Tuning the volume per atom of SiGe (Pm) by share of Ge replaced by Sn

Calculations with PBE in VASP were used to locate the share of Ge replaced by Sn at which the volume per atom of SiGe (Pm) came to 23.192 Å³, within 0.300 Å³. Only the settings 0, 25, 50, 75 and 100 % were available for the calculations.

At 100 %, the initial run resulted in 27.794 Å³. With the first result too high at an end of the available range, all remaining candidates lay on a single side. 50 % was tried next and gave 24.767 Å³. Drawing a straight line through the last two points gave an estimate of about 24 %. The nearest available setting was 25 %, which gave 23.376 Å³. The target of 23.192 Å³ was thus met within the tolerance, and no further runs were made.

The following table records every run described above, in chronological order.

```json
[
  {"share replaced (%)": 100, "volume per atom (Å³)": 27.794},
  {"share replaced (%)": 50, "volume per atom (Å³)": 24.767},
  {"share replaced (%)": 25, "volume per atom (Å³)": 23.376}
]
```